We wanted to find the pressure at which AlSb (R-3m) had a volume per atom of 21.182 Å³, give or take 0.090 Å³. For that we ran TPSS in VASP 6.6.1. Only the settings 0, 2, 4 and 6 GPa are admissible for the calculations.

We opened with a run at 0 GPa. It returned 22.526 Å³.

At this point the value was too high. We knew that pressure lowers the volume per atom, so we moved to 4 GPa, which gave 21.240 Å³. That fell inside the tolerance, and we were done after two runs.